For ZrHfN (Cmmm), the strain along [010] under uniaxial stress required for a density of 9.83 g/cm³ within 0.01 g/cm³ is located by successive PET-OMat-S runs in UPET. Calculations are available only at the following settings: -2, -1, 0, +1 and +2 %.

At -1 %, the initial calculation yields 9.96 g/cm³. The result so far is too high. Given that stretching a crystal usually lowers its density, +1 % is chosen next and yields 9.88 g/cm³. A straight line through the last two runs reaches the target at about +2.3 %. The nearest available setting, +2 %, gives 9.83 g/cm³. As this is within tolerance of the target value, no further runs are needed.

For reference, the full set of runs is tabulated below in order of execution.

| strain (%) | density (g/cm³) |
|---|---|
| -1 | 9.96 |
| 1 | 9.88 |
| 2 | 9.83 |